We search 10 crystals of three elements for a volume per atom of 14.222 Å³, within 0.600 Å³, with one AM05 calculation in VASP per candidate.

For all candidates, the mean atomic mass is known beforehand and listed below.

```
candidate     structure  mean atomic mass (u)
VNiSi      half-Heusler                 45.91
CeCu2Ge2         I4/mmm                 82.49
Y3Zn2Pd          P4/mmm                 83.98
GeSb2Se4          I-4m2                 90.29
In4NiCu7          P-3m1                 80.23
TaVC2            P4/mmm                 63.98
HfTi2C3           P-3m1                 51.71
Ga3In2As5           R3m                 81.34
MgCN2              R-3m                 16.08
In4Cu7Pd          P-3m1                 84.21
```

For crystals of three elements, earlier results indicate that the volume per atom is mostly larger where the mean atomic mass is higher. This guides the choice.

First, MgCN2 is calculated, giving 10.936 Å³.

Too low. The next candidate has a higher mean atomic mass: VNiSi, at 45.91 u, gives 13.232 Å³.

A straight line through the last two points gives a mean atomic mass of about 58.77 u. We take TaVC2, whose mean atomic mass of 63.98 u is nearest among those left, and obtain 9.971 Å³.

The result for TaVC2 runs against the rule of thumb and lies further from the target, so more than the mean atomic mass matters. We continue. Since the result is too low, we turn to a higher mean atomic mass and take Ga3In2As5 (81.34 u). It gives 25.031 Å³.

Since the result is too high, we turn to a lower mean atomic mass and take In4NiCu7 (80.23 u). It gives 14.324 Å³.

This is the crystal sought, and the search ends.